The candidates are 12 crystals of space group R3m that contain selenium. The goal is an effective hole mass of 0.25 mₑ, within 0.02 mₑ. We calculate the effective hole mass of one candidate after another, with r2SCAN in the unnamed plane-wave code. Earlier calculations provide the minimum direct gap. The table shows it for each candidate.

```
candidate     minimum direct gap (eV)
Zn3BeSeS3                        2.94
Al4CdAs4Se                       2.07
Cd5Te2SeS2                       0.45
Mg2Zn3Te3Se2                     1.20
CdSnPb2Se4                       0.55
MgZn4SeS4                        2.22
ZnAl4As4Se                       2.14
Mg2SeS                           3.46
Zn3CdSe2S2                       1.79
TiZnSeC                          1.09
Zn5TeSeS3                        0.75
ScAgSeS                          1.90
```

Earlier results for crystals of space group R3m that contain selenium show that a larger minimum direct gap mostly goes with a larger effective hole mass. We use this to choose.

The calculation for Mg2Zn3Te3Se2 comes first. It gives an effective hole mass of 0.35 mₑ.

Above the target. The next candidate, Zn5TeSeS3, has a smaller minimum direct gap of 0.75 eV. It gives 0.32 mₑ.

The value is too high. A smaller minimum direct gap should help, so we try Cd5Te2SeS2 (0.45 eV). It gives 0.24 mₑ.

This is the crystal we were looking for.